A crystal with a chosen transverse speed of sound from among crystals of space group P-62m

The task is to find one of 14 crystals of space group P-62m whose transverse speed of sound is 2.405 km/s, within 0.070 km/s. The transverse speed of sound is obtained from calculations with PBEsol in the unnamed code, made for a single candidate at a time.

The candidates are listed below together with their mean atomic mass, which is known already.

```
candidate    mean atomic mass (u)
TaMo2N3                        69
ZrHfSn                        129
ScIrSb                        120
TiNbGe                         71
HfAgSn                        135
ScTi5                          47
Hf2NbMo3N6                     68
YAgSn                         105
Zr6TeSe5                       89
TaW2N3                         98
ZrTiGe                         71
TiNbSi                         56
Ti3Nb3SiGe2                    66
Zr3Al3Cu2Rh                    65
```

Earlier results for crystals of space group P-62m show that those with a higher mean atomic mass mostly have a lower transverse speed of sound. This guides the choice among the candidates.

The first candidate is TaW2N3, whose transverse speed of sound comes out as 3.553 km/s.

This is too high, so a crystal with a higher mean atomic mass comes next: HfAgSn, whose mean atomic mass is 135 u. It gives 1.738 km/s.

On a linear estimate from the last two results, the target corresponds to a mean atomic mass of roughly 121 u. The closest remaining candidate is ScIrSb, at 120 u, which yields 2.272 km/s.

The value is below the target, and the next candidate is therefore YAgSn, whose mean atomic mass of 105 u is lower. Its result is 2.431 km/s.

This meets the target 2.405 km/s within the tolerance, and the search among the crystals concludes after four runs.